The question is at which strain along [0001] under uniaxial stress the mean nearest-neighbour distance of ZnS (P6_3mc) reaches 2.3540 Å, within 0.0008 Å. We answer it with PBE calculations in SIESTA. Any run has to use one of -1.5, -0.75, 0, +0.75 and +1.5 %. Settings in between are not available.

At 0 % the result is 2.3520 Å. The value so far is too low. Since stretching a crystal usually moves its atoms apart, the next setting to try is +1.5 %, and it gives 2.3565 Å. Drawing a line through the last two points puts the target near +0.67 %. We take +0.75 %, the closest option, and get 2.3539 Å. That is within the tolerance, so the search stops here.

The following table puts the runs described above side by side, in the sequence they were made.

```
strain (%)  mean nearest-neighbour distance (Å)
0                                        2.3520
1.5                                      2.3565
0.75                                     2.3539
```